### Selecting from crystals that contain tin by Young's modulus

The task is to find, among 10 crystals that contain tin, one whose Young's modulus equals 208 GPa within 7 GPa. Calculations with MACE-MPA-0 in MACE are done one candidate at a time. Earlier calculations give the mean nearest-neighbour distance for every candidate. The following table lists them.

<table>
<tr><th>candidate</th><th>mean nearest-neighbour distance (Å)</th></tr>
<tr><td>Ba2Sr2Si5Sn3 (Cm)</td><td>2.79</td></tr>
<tr><td>Co2Cu3AuSn6 (P312)</td><td>2.60</td></tr>
<tr><td>Ba6GeSnO2 (Fm-3m)</td><td>2.95</td></tr>
<tr><td>Cu2AgSn (P2_1/m)</td><td>2.68</td></tr>
<tr><td>TiSnO3 (Imma)</td><td>2.10</td></tr>
<tr><td>BaSnSO6 (F-43m)</td><td>1.88</td></tr>
<tr><td>HfSiGeSnO8 (Cmmm)</td><td>1.88</td></tr>
<tr><td>Co3Ag5PdSn3 (P3m1)</td><td>2.70</td></tr>
<tr><td>Li2GeSnN2O2 (Pc)</td><td>1.88</td></tr>
<tr><td>Ge5Sn4Pb (R3m)</td><td>2.63</td></tr>
</table>

Earlier results for crystals that contain tin show a pattern. Those with a larger mean nearest-neighbour distance mostly have a lower Young's modulus. This guides the choice of candidates.

The first candidate is Co3Ag5PdSn3. Its Young's modulus comes out as 32 GPa. The value is too low. A smaller mean nearest-neighbour distance is called for, so BaSnSO6 comes next (1.88 Å). The result is 211 GPa. The result matches the target of 208 GPa. This crystal is the one sought.